The question is which strain along [110] under uniaxial stress gives BaTiO3 (cubic perovskite) a minimum direct gap of 2.212 eV, within a tolerance of 0.010 eV. Each step is a calculation with r2SCAN, carried out in the unnamed plane-wave code. Because runs can only be performed at -3.6, -2.4, -1.2 and 0 %, the question comes down to choosing among these settings.

A first calculation at 0 % yields 2.280 eV. The search began at the edge of the range, where the result turned out too high. That narrowed the options to settings on one side only, and the following run, with −1.2 %, gives 2.212 eV. With that, the target of 2.212 eV is met within the tolerance, and two runs turned out to be enough.